Target: a density of 5.81 g/cm³ for ScGe2SbTe5 (P3m1), tolerance 0.01 g/cm³. Variable: biaxial strain in the (0001) plane. Calculations: rev-vdW-DF2 in Quantum ESPRESSO. Calculations can be carried out for 0, +1, +2 and +3 % only, and at no other setting.

Run 1 at 0 %: 6.01 g/cm³. Value so far: too high. Known behaviour: stretching a crystal usually lowers its density. Next setting: +2 %, result 5.87 g/cm³. From a straight line through the two latest results, the target falls at roughly +2.9 %. The closest available setting is +3 %. It yields 5.81 g/cm³. This is within tolerance of the target, and the search ends.